The following question is considered: at which biaxial strain in the (010) plane is a strain normal to the plane of 0.15 % obtained for NbW3S8 (Pmm2), within 0.03 %? It is answered by calculations with GFN1-xTB in tblite. The settings open to calculation are restricted to -1, -0.5, +0.5 and +1 %.

The starting point is -1 %, for which 0.31 % is found. Because the current result is too high and a crystal that is stretched in a plane usually gets thinner across it, the search proceeds to +0.5 %. The value found there is -0.16 %. If the last two runs are joined by a straight line, the target is reached at about -0.49 %. The nearest setting that can be used is -0.5 %, where the value is 0.17 %. This value lies within the tolerance of the target, so the search is concluded after three runs.